### Finding the biaxial strain in its plane at which MoTe2 (single layer) reaches a target minimum direct gap

At which biaxial strain in its plane does the minimum direct gap of MoTe2 (single layer) come to 1.31 eV, within 0.01 eV? This was determined from MS2 calculations in VASP. Within this study, runs can be made at -1, -0.5, 0, +0.5 and +1 % and at no other setting.

At 0 %, the initial calculation yields 1.24 eV. A second run at +0.5 %, made because the first value was too low and the direction not yet known, yields 1.20 eV. Linear estimation from the last two results places the target near -0.88 %, so we ran -1 %, which yields 1.34 eV. From a straight line through the two most recent points, the target lies at roughly -0.68 %. At -0.5 %, the closest setting available, we obtain 1.29 eV. Neither -1 % nor -0.5 %, which are neighbouring settings, gives a result within the tolerance, although the target of 1.31 eV lies between their values. The closest result is that of -0.5 %, namely 1.29 eV. A linear estimate between the two points gives about -0.70 %.

The runs described above are listed below in the order in which they were performed.

| strain (%) | minimum direct gap (eV) |
|---|---|
| 0 | 1.24 |
| 0.5 | 1.20 |
| -1 | 1.34 |
| -0.5 | 1.29 |